Goal: among 11 crystals that contain nickel, find one whose mean nearest-neighbour distance is 2.4034 Å within 0.0300 Å. Calculations use PET-OMat-S in UPET, one crystal at a time.

We already have the mean atomic mass for each crystal, listed below.

| candidate | mean atomic mass (u) |
|---|---|
| NiAgIr2 (P3m1) | 137.75 |
| MgNi4S6 (R-3) | 41.04 |
| Ni2RhRu (P3m1) | 80.34 |
| CoNi3N (R3m) | 49.80 |
| MnFe2NiB2 (Fmm2) | 41.16 |
| Co4NiCu2Ru (P2/m) | 65.32 |
| LiY2MgNi (Cmmm) | 53.55 |
| CoNiSe4 (P2/m) | 72.25 |
| Fe3Co2Ni (P-3m1) | 57.35 |
| NiIrSiGe (Pmn2_1) | 87.91 |
| NiCuAg4Sn2 (P-4m2) | 98.89 |

Among crystals that contain nickel, mean atomic mass and mean nearest-neighbour distance mostly rise together: a higher mean atomic mass tends to mean a larger mean nearest-neighbour distance. This guides our choice.

The first candidate is CoNi3N. Its mean nearest-neighbour distance comes out as 1.7385 Å. Since the result is too low, the next candidate has a higher mean atomic mass: NiCuAg4Sn2, at 98.89 u, giving 2.7813 Å. A straight line through the last two results puts the target at a mean atomic mass of about 81.10 u. Of the remaining crystals, Ni2RhRu comes nearest (80.34 u). It gives 2.5304 Å. From the last two results, a straight line gives about 70.95 u for the mean atomic mass. We take CoNiSe4 (72.25 u) and get 2.4159 Å. This crystal fits, and the search is done after four runs.